### Matching a required Young's modulus within crystals of space group R3

We calculate the Young's modulus of 12 crystals of space group R3 one by one with PBEsol in VASP until one lands within 6.0 GPa of 204.9 GPa.

We already know the formation energy of each candidate from earlier calculations, listed here.

| candidate | formation energy (eV/atom) |
|---|---|
| TiPbBi2O6 | -1.77 |
| YScAlInO6 | -2.99 |
| CaZn5O6 | -1.72 |
| Ba2SrAl3Ge3H3 | -0.56 |
| MgZnSi2O6 | -2.58 |
| MgZn5O6 | -1.70 |
| AlGaIn2S6 | -0.68 |
| Sc2GaInSe6 | -1.01 |
| Li7BiO6 | -1.74 |
| Al2GaInS6 | -0.82 |
| AlFeBi2O6 | -1.72 |
| LuYScAlO6 | -3.43 |

The choice draws on earlier results for crystals of space group R3: where the formation energy is higher, the Young's modulus is mostly lower.

1. First, TiPbBi2O6 yields 49.3 GPa.
2. That is too low, so the next candidate has a lower formation energy: LuYScAlO6, at -3.43 eV/atom. It gives 205.5 GPa.

This crystal fits the target of 204.9 GPa, and the search stops here.